Here I looked for the pressure that gives NiAsSe (P2_13) a density of 7.9 g/cm³, allowing a deviation of 0.1 g/cm³. All runs used SevenNet-l3i5 in SevenNet. One thing to be aware of is that the setting cannot be varied freely. Runs are possible at 0, 4, 8 and 16 GPa and at no other values.

Starting at 0 GPa, the value is 7.0 g/cm³.
The current result is too low, and pressure raises the density. Putting those two together, the next setting to try was 8 GPa. It gave 7.5 g/cm³.
From the last two runs, a linear estimate gives about 14.4 GPa. Taking the nearest available setting, 16 GPa, the result is 7.9 g/cm³.
That is close enough to 7.9 g/cm³, so no further runs were needed.